At what biaxial strain in the (001) plane does the strain normal to the plane of Ni2Pd4Ge3 (Amm2) come to 3.07 %, within a tolerance of 0.30 %? Calculations with MACE-MPA-0 in MACE are used to find out. For this question the available runs cover -2, -1, +1 and +2 % only.

The opening run is made at +1 % and comes out at −1.25 %. The value so far is too low, and since a crystal that is stretched in a plane usually gets thinner across it, the next setting to try is −2 %, which gives 3.17 %. The result lies within the allowed deviation from the target, so the search ends after two runs.